Finding the pressure that gives Ga2In3BN6 (P3m1) a chosen density

At which pressure does the density of Ga2In3BN6 (P3m1) reach 5.913 g/cm³, within 0.030 g/cm³? Calculations with GFN1-xTB in tblite answer this. Calculations are available only at 0, 2.5, 5 and 7.5 GPa.

The first result, at 0 GPa, is 5.857 g/cm³. The value so far is too low. Since pressure raises the density, the next setting is 2.5 GPa, which gives 6.009 g/cm³. No setting meets the target of 5.913 g/cm³. It lies between the results for 0 GPa and 2.5 GPa, and the closer of these is 0 GPa with 5.857 g/cm³. Linear interpolation places the target near 0.9 GPa.